At which share of Cd replaced by Zn does the lattice parameter a of BaCd (CsCl type) reach 5.72 Å, within 0.01 Å? Calculations with PET-OMAD-S in UPET 0.3.1 answer this. The available settings are 0, 33.3, 66.7 and 100 %. Runs at other settings are not possible.

A first run at 100 % yields 5.65 Å. Result of the first run, at the edge of the range: too low. The search therefore moves to the only side left and runs 66.7 %, obtaining 5.73 Å. This meets the target 5.72 Å within the tolerance. The search ends here, after two runs. Interpolated setting for exactly 5.72 Å: about 70.9 %.